## Searching crystals of space group Cmm2 that contain selenium for a given lattice parameter b

The aim is to find, among 9 crystals of space group Cmm2 that contain selenium, a crystal with a lattice parameter b of 8.7948 Å within 0.0300 Å. Candidates are calculated one after another with MACE-MPA-0 in MACE 0.3.16.

The known values of the mean atomic mass for all candidates are as follows.

```
candidate,mean atomic mass (u)
MgZn3Se2S2,55.3
MgCd3Se2S2,72.9
NbCu3Se2S2,63.2
TaCu3Se2S2,74.2
SiGeSn2Se8,80.8
Cu3AsSe2S2,61.0
Zn3CdSe2S2,66.3
Zn2CdHgTe2Se2,107.1
CdHg3Te2Se2,140.9
```

Earlier results indicate that, for crystals of space group Cmm2 that contain selenium, the lattice parameter b is mostly larger where the mean atomic mass is higher. The choice of candidates follows this pattern. The first candidate is MgZn3Se2S2, and its lattice parameter b comes out as 8.0136 Å. To bring the value up, the search moves to a higher mean atomic mass. With 107.1 u, Zn2CdHgTe2Se2 is chosen, and it gives 8.7812 Å. This crystal meets the target within the tolerance, which ends the search after two runs.